## Volume per atom of Ir (fcc) as a function of share of Ir replaced by Ag

We search for the share of Ir replaced by Ag that brings the volume per atom of Ir (fcc) to 15.331 Å³ within 0.100 Å³, using PBEsol in VASP. The available runs cover 0, 25, 50, 75 and 100 % and no settings in between.

The first run, at 75 %, gives 15.840 Å³.

That is too high, and one run does not show which way to go, so the second run uses 50 %. It gives 15.317 Å³.

The result lies within the tolerance, which ends the search after two runs.